Using r2SCAN in the unnamed code, we looked for the biaxial strain in the (0001) plane at which the volume per atom of MgZn2CdS4 (P3m1) equals 21.322 Å³ to within 0.040 Å³. Runs are only possible at the following settings: -1.5, -0.75, 0, +0.75 and +1.5 %.

Starting from +1.5 %, the result is 22.154 Å³. Our current value is too high. Physics points the way here: stretching a crystal usually gives it more volume. Following that, we moved to 0 % and obtained 21.740 Å³. From a straight line through the previous two points, the target should lie at roughly -1.51 %. Running at the nearest setting, -1.5 %, gives 21.322 Å³. This lies within the tolerance of the target, so the search ends here, after three runs.